The task is to find, among 12 crystals that contain copper, a crystal whose formation energy is -0.42 eV/atom, to within 0.02 eV/atom. Each candidate is calculated in turn with PET-OMat-S in UPET. The following table shows the volume per atom of the candidates, as found in earlier calculations.

```
candidate,volume per atom (Å³)
MnZnAlCu (P4mm),13.189
AlCo2Cu2 (I4/mmm),11.548
Cu6PtAs (Fm-3m),13.016
ZnCuTeS (R3m),22.548
ZnInCdCuS4 (I-4),22.324
ZnCu2SnSe3S (Cm),22.927
AlCuAg (P3m1),15.127
NiCu5Sn2 (Pm),14.111
Co2Ni3Cu3 (P-4m2),11.155
TaCuS3 (Amm2),18.136
GaCu6Bi (P-6m2),14.459
Mn2FeCuSb2 (R3m),17.721
```

In earlier results for crystals that contain copper, the volume per atom and the formation energy have mostly moved in opposite directions, so that a larger volume per atom usually means a lower formation energy. We follow this pattern when choosing the next candidate.

1. The first candidate is ZnCuTeS, with a formation energy of -0.28 eV/atom.
2. This is too high, so a crystal with a larger volume per atom comes next: ZnCu2SnSe3S, with 22.927 Å³. It gives -0.41 eV/atom.

That is close enough to -0.42 eV/atom, and the search ends with this crystal.